In this exercise we ask at which pressure the lattice parameter c of Hf2TeSe2S (P3m1) reaches 12.083 Å, within 0.020 Å. We answer the question with PBE+D3(BJ) calculations in GPAW. The set of possible settings is fixed: runs can be made at 0, 0.5, 1, 1.5 and 2 GPa, but not at any other value.

Our first run is at 0 GPa, and it comes out at 12.344 Å. Our current result is too high, and we know that pressure usually shortens the lattice parameters. This tells us which side of the range to search, and the next run, with 1 GPa, gives 12.158 Å. A linear estimate from the last two runs puts the target at roughly 1.40 GPa. The nearest setting available is 1.5 GPa, which gives 12.083 Å. The result is within the accepted tolerance, so we can stop.